Question: which biaxial strain in the (0001) plane gives SiGe5C2 (R3m) a density of states near the Fermi level of 0.136 states/eV per atom, to within 0.004 states/eV per atom? Runs with VASP at the PBE level settle it. No setting other than -2, -1, 0, +1 and +2 % can be run.

The run at 0 % comes first and gives 0.077 states/eV per atom. Since the value is too low and one run leaves the direction open, we test -1 % and get 0.103 states/eV per atom. From a straight line through the last two runs, the estimate is -2.3 %. The run at -2 %, nearest to it, gives 0.137 states/eV per atom. The target, 0.136 states/eV per atom, is met within tolerance, and the search ends.